**Biaxial strain in the (0001) plane as a means of fixing the in-plane stress of Hf2Ta3C5 (R-3m)**

Aim: to find the biaxial strain in the (0001) plane at which the in-plane stress of Hf2Ta3C5 (R-3m) reaches -13.4 GPa, within 1.0 GPa. Method: PBEsol calculations in the unnamed code. The available settings are limited to -2, -1, +1 and +2 %, and each run uses one of these.

An initial run at +1 % returns 6.0 GPa.

At this stage the result is too high, and more stretching needs more tensile stress. Setting -2 % is therefore run next. It gives -13.4 GPa.

This is within the tolerance, and the search ends.